### Finding the share of Te replaced by Se that gives GeTe (R3m) a target lattice parameter c

This workflow looks for the share of Te replaced by Se that brings the lattice parameter c of GeTe (R3m) to 10.312 Å, with a tolerance of 0.030 Å. The calculations use PBE in VASP. Calculations are possible at 0, 25, 50, 75 and 100 %. Settings in between these values are not covered.

The first run, at 50 %, gives 10.721 Å. This is above the target, and a single run does not show which way to move, so a second run is made at 0 %. It gives 10.897 Å.

The change went the wrong way. Moving to the other side, to 100 %, gives 10.332 Å. That is close enough to the target of 10.312 Å, and the search stops after three runs.

The runs discussed so far appear below, listed in the order in which they were made.

```
share replaced (%),c (Å)
50,10.721
0,10.897
100,10.332
```